Which of 9 crystals that contain aluminium has a Young's modulus of 273 GPa, within 8 GPa? The Young's modulus is calculated with PBEsol in the unnamed plane-wave code, one candidate at a time. The volume per atom of each candidate is known from earlier calculations and is listed below.

| candidate | structure | volume per atom (Å³) |
|---|---|---|
| HfZn3AlGa2 | C2/m | 17.467 |
| AlAg | P-3m1 | 16.325 |
| Al2W5Mo | P-4m2 | 15.145 |
| AlCu2Mo | P4/mmm | 12.936 |
| Al2NiCu | Heusler | 12.225 |
| Al4Co3Ni2Ru3 | P2/m | 11.899 |
| Al2In4PN5 | P3m1 | 15.078 |
| Zr2AlN | P6_3/mmc | 16.076 |
| Al2Ga2Sb3As | R3m | 27.248 |

As a guide, earlier data on crystals that contain aluminium show that the Young's modulus is mostly lower for those whose volume per atom is larger.

First, Al2Ga2Sb3As is calculated. Its Young's modulus is 81 GPa. With the result too low, the search turns to a smaller volume per atom. HfZn3AlGa2, with 17.467 Å³, gives 132 GPa. The result is too low. The next candidate, Al4Co3Ni2Ru3, has a smaller volume per atom (11.899 Å³) and gives 282 GPa. The linear estimate from the last two results is a volume per atom of about 12.233 Å³. Al2NiCu, with 12.225 Å³, is the nearest remaining candidate. Its result is 175 GPa. Outcome of the screening: no match. Expected range of volume per atom, from the results and the search rule: 11.899 Å³ to 12.225 Å³. Untried candidates in that range: none. Closest computed value: 282 GPa, for Al4Co3Ni2Ru3.